**Tuning the band gap of ScAlGa2O6 (P1) through the biaxial strain in the (100) plane**

The aim is to find the biaxial strain in the (100) plane at which ScAlGa2O6 (P1) has a band gap of 2.934 eV, to within 0.008 eV. Each run uses LDA in VASP 6.6.1. The geometries come from an earlier relaxation with PBEsol. Calculations are available only at 0, +0.5, +1 and +1.5 %.

Starting at 0 %, the calculation returns 3.034 eV. A value too high at the extreme setting leaves settings on one side only. Of these, +1 % comes next. Its result is 2.957 eV. By a linear estimate from the two most recent runs, the target lies at about +1.30 %. At +1.5 %, the nearest available setting, the result is 2.919 eV. No setting meets the tolerance. The target of 2.934 eV lies between the results for +1 % and +1.5 %, which are neighbouring settings, but neither result is close enough. The closer is +1.5 %, with 2.919 eV. A straight line between the two results reaches the target at about +1.30 %.